Calculations with HSE06 in VASP 6.6.1 determine at which pressure the band gap of Ag3SbS3 (R3c) reaches 1.69 eV, to within 0.02 eV. Before these calculations, all structures had been relaxed with PBE. No setting other than 0, 0.5, 1, 1.5 and 2 GPa can be run.

Starting at 0 GPa, the value is 1.74 eV. The opening run, at an extreme setting, gave too high a value. That leaves settings on a single side. Next is 1 GPa, with a result of 1.56 eV. Drawing a straight line through the last two points puts the target near 0.28 GPa. At 0.5 GPa, the nearest available setting, the value is 1.65 eV. No setting meets the tolerance. The results for 0 GPa and 0.5 GPa bracket the target of 1.69 eV, but neither lies within tolerance. The closest is 0.5 GPa, at 1.65 eV. A straight line between the two results reaches 1.69 eV at about 0.28 GPa.